**What biaxial strain in the (010) plane brings Ti2Nb3CN4 (Immm) to the wanted volume per atom**

Problem: find the biaxial strain in the (010) plane for which the volume per atom of Ti2Nb3CN4 (Immm) is 10.51 Å³, within 0.03 Å³. Method: calculations with PBEsol, carried out in VASP 6.6.1. Keep in mind that the crystal can be computed at -1.2, 0, +1.2 and +2.4 % only.

The first run, at +1.2 %, gives 10.34 Å³.

It is known that stretching a crystal usually gives it more volume. Since the value so far is too low, this points the search toward +2.4 %, and that setting gives 10.52 Å³.

This is within the tolerance of the target, so the search ends here.

Interpolated between the runs, the value would equal 10.51 Å³ at about +2.33 %.